### Which biaxial strain in the (110) plane gives LiAlSi (half-Heusler) the density we want

At what biaxial strain in the (110) plane does the density of LiAlSi (half-Heusler) come to 2.05 g/cm³ (within 0.01 g/cm³)? To find out, we ran PBEsol calculations in GPAW 26.7.0. Runs can only be done at the following settings: -2, -1, 0, +1 and +2 %.

Starting at 0 %, we get 1.99 g/cm³. So far the result is too low. The physics helps here: stretching a crystal usually lowers its density. Following that, we go to -1 %, which gives 2.02 g/cm³. A linear estimate based on the last two runs lands at about -2.0 %. The run at the nearest setting, -2 %, gives 2.06 g/cm³. This is close enough to 2.05 g/cm³: -2 % gives 2.06 g/cm³. That makes three runs altogether.